Finding the pressure that gives Mo4SeS7 (P3m1) a target band gap

At what pressure does Mo4SeS7 (P3m1) reach a band gap of 0.29 eV, to within 0.01 eV? To find out, we run LDA calculations in GPAW at several settings. Structure relaxation was done in an earlier step, using PBE+D3(BJ). Only the following settings are available for runs: 0, 1, 2, 3 and 4 GPa.

Our first setting is 1 GPa, which gives 0.46 eV. This is too high. To find out which way the value moves, we make a second run at 2 GPa and get 0.40 eV. A straight line through the last two runs reaches the target at about 3.8 GPa. The nearest available setting is 4 GPa, which gives 0.30 eV. This is within the tolerance of the target, so the search stops here.